We look for the strain along [0001] under uniaxial stress at which GaB12C2 (R-3m) has a density of 3.142 g/cm³. A deviation of up to 0.006 g/cm³ is accepted. Each run is a PBEsol calculation with GPAW. Only the settings -2.4, -1.2, 0, +1.2 and +2.4 % are available for runs.

The search begins at 0 %, with a result of 3.176 g/cm³.
The search stands at a value that is too high. It is known that stretching a crystal usually lowers its density. Following that, the next setting is +2.4 %. It gives 3.114 g/cm³.
A straight line through the last two runs reaches the target at about +1.3 %. The nearest available setting is +1.2 %, which gives 3.145 g/cm³.
That is within the tolerance of the target. The search ends here.